A target minimum direct gap among crystals of space group I-4 that contain tellurium

The task is to find, among 15 crystals of space group I-4 that contain tellurium, a crystal whose minimum direct gap is 1.754 eV to within 0.080 eV. Candidates are computed one by one with r2SCAN in GPAW. For reference, the table below lists the formation energy of every candidate, taken from earlier calculations.

| candidate | formation energy (eV/atom) |
|---|---|
| InCu2BTe4 | -0.11 |
| LiAl2AgTe4 | -0.65 |
| Ga2HgTe4 | -0.39 |
| Tl2HgTe4 | -0.18 |
| AlInCu2Te4 | -0.40 |
| Al2HgTe4 | -0.49 |
| CaCu2GeTe4 | -0.42 |
| TiAlAgTe4 | -0.48 |
| Mg4HgTe5 | -0.89 |
| ZnGaInTe4 | -0.49 |
| AlAgSnTe4 | -0.33 |
| AlInAg2Te4 | -0.41 |
| AlInCdTe4 | -0.55 |
| In2HgTe4 | -0.42 |
| ZrAlAgTe4 | -0.54 |

We choose with a rule drawn from earlier results for crystals of space group I-4 that contain tellurium: a higher formation energy mostly means a smaller minimum direct gap.

For the first candidate, In2HgTe4, the calculation gives 0.982 eV.

The value is below the target, so we turn to a crystal with a lower formation energy. For LiAl2AgTe4, at -0.65 eV/atom, the result is 2.356 eV.

Fitting a straight line to the last two results gives a formation energy of about -0.55 eV/atom for the target. The best match left is AlInCdTe4, with -0.55 eV/atom, and it gives 1.809 eV.

That matches 1.754 eV within the tolerance, so this crystal is the one sought, found after three runs.